Among 13 crystals of space group C2/m, I searched for a band gap of 5.4 eV within 0.2 eV, running r2SCAN+D4 in VASP for one candidate at a time. Structures were not relaxed at this level but taken from a PBEsol relaxation. The mean atomic mass of each candidate is already known:

| candidate | mean atomic mass (u) |
|---|---|
| Na6LiAgS4 | 31.7 |
| Na6LiCuS4 | 28.1 |
| La4C2N5 | 59.1 |
| Al2O3 | 20.4 |
| Na6LiAuS4 | 39.2 |
| Cs2SiSe4 | 87.1 |
| In2Si2O7 | 36.2 |
| Ag2TeO3 | 65.2 |
| Sr2CN2Cl2 | 40.9 |
| Ga2O3 | 37.5 |
| La4Ga2N5 | 69.6 |
| Mg2CdO3 | 34.8 |
| La4B2N5 | 58.8 |

Earlier results for crystals of space group C2/m show that those with a higher mean atomic mass mostly have a smaller band gap. That guides the choice here.

Na6LiAuS4 first: 3.0 eV. That is below target. Next is Na6LiCuS4, with a lower mean atomic mass of 28.1 u. Result: 2.6 eV. Contrary to the rule of thumb, Na6LiCuS4 lands further from the target, so more than mean atomic mass matters. Since the value is too low, a lower mean atomic mass is needed. Al2O3, with 20.4 u, gives 5.5 eV. That is close enough to 5.4 eV to be within the tolerance, so this crystal is the one sought.